**Screening films with (11-20) faces for a chosen value of the surface energy**

Using MACE-MPA-0 in MACE, we calculate the surface energy of 11 films with (11-20) faces one at a time until one comes to 0.74 J/m², within 0.04 J/m².

For reference, the table below lists the mean nearest-neighbour distance of every candidate, taken from earlier calculations.

```
candidate        crystal structure    film  mean nearest-neighbour distance (Å)
Si2GeC(11-20)                 P3m1   8.5 Å                               2.0183
AlCu(11-20)                   R-3m   6.9 Å                               2.5578
Si5C3(11-20)                   R3m   4.8 Å                               1.8109
HfTiN2(11-20)                P-6m2   6.1 Å                               2.0588
Ba2PCl(11-20)                 R-3m   4.6 Å                               3.0310
AlGa4P5(11-20)                 R3m   5.7 Å                               2.3345
CoAgAs4(11-20)                R-3m   4.2 Å                               2.4097
GaIn2As3(11-20)               P3m1  10.7 Å                               2.5625
TaFeN2(11-20)                P-6m2   8.8 Å                               1.9862
HgCdTe2(11-20)                P3m1   9.4 Å                               2.8192
Pb3Se2S(11-20)               P-3m1   4.3 Å                               2.7906
```

The choice is guided by what earlier results show for films with (11-20) faces, namely that a larger mean nearest-neighbour distance mostly comes with a lower surface energy.

1. For the first candidate, Si5C3(11-20), the calculation gives 1.28 J/m².
2. To bring the value down, we pick HfTiN2(11-20), whose mean nearest-neighbour distance of 2.0588 Å is larger. This yields 2.33 J/m².
3. Here the rule of thumb fails, since HfTiN2(11-20) moves the result away from the target. We bear in mind that the mean nearest-neighbour distance is not all that counts and continue. To bring the value down, we pick Ba2PCl(11-20), whose mean nearest-neighbour distance of 3.0310 Å is larger. This yields 0.47 J/m².
4. A straight line through the last two results puts the target at a mean nearest-neighbour distance of about 2.8899 Å. Of the candidates left, HgCdTe2(11-20) comes nearest (2.8192 Å), and it gives 0.10 J/m².
5. This is a step in the wrong direction: HgCdTe2(11-20) departs from the target despite the rule of thumb. So the mean nearest-neighbour distance does not decide everything, and we carry on. To bring the value up, we pick AlGa4P5(11-20), whose mean nearest-neighbour distance of 2.3345 Å is smaller. This yields 0.76 J/m².

This result is within the tolerance of the target value, so the search stops, having needed five runs.